Which of 16 crystals of four elements has a maximum zone-centre phonon frequency without LO shift of 421 cm⁻¹, within 20 cm⁻¹? The maximum zone-centre phonon frequency without LO shift is calculated with MACE-MPA-0 in MACE 0.3.16 for one candidate at a time.

Previous calculations provide the mean nearest-neighbour distance for all candidates.

```
candidate            mean nearest-neighbour distance (Å)
K2NbCuO4 (P-6m2)                                  2.1164
HfTa3P2C2 (P3m1)                                  2.3587
Hf3Nb2SiN6 (P-3m1)                                2.1684
ZnInNiBi (P3m1)                                   2.5935
LiMg2Sc3In2 (P-4m2)                               3.0308
MnCd5Te4Se2 (Cm)                                  2.7109
Ba3HfTi2O9 (P4/mmm)                               2.1874
LiAg3Rh2O6 (C2/m)                                 2.0478
Sr2ZrHfO6 (Pmm2)                                  2.1891
NaGaCuS3 (Imm2)                                   2.3455
Sc2TiSnO7 (Cm)                                    1.9265
Fe7RhRe4Si4 (P-43m)                               2.4185
ZrHfNiP (Pm)                                      2.4945
RbGaSeO (Pmm2)                                    2.2729
SrCaRu2O6 (Amm2)                                  2.1101
Ba2ZrHfP4 (P4mm)                                  2.6820
```

Among crystals of four elements, a larger mean nearest-neighbour distance has mostly gone together with a lower maximum zone-centre phonon frequency without LO shift in earlier results, and the choice of candidates follows this trend. First, Sc2TiSnO7 is calculated. Its maximum zone-centre phonon frequency without LO shift comes out as 861 cm⁻¹. The value exceeds the target, so the search moves to a larger mean nearest-neighbour distance, taking ZrHfNiP (2.4945 Å). Its result is 321 cm⁻¹. The last two results, joined by a straight line, point to a mean nearest-neighbour distance of about 2.3893 Å. The next candidate is Fe7RhRe4Si4, whose mean nearest-neighbour distance of 2.4185 Å comes closest, and it gives 347 cm⁻¹. A linear estimate from the last two results places the target near a mean nearest-neighbour distance of 2.2022 Å. The closest remaining candidate is Sr2ZrHfO6, at 2.1891 Å, which yields 780 cm⁻¹. A straight line through the last two results suggests a mean nearest-neighbour distance near 2.3793 Å. HfTa3P2C2, at 2.3587 Å, is the nearest remaining candidate and yields 416 cm⁻¹. With 416 cm⁻¹, HfTa3P2C2 meets the target of 421 cm⁻¹. The search took five runs.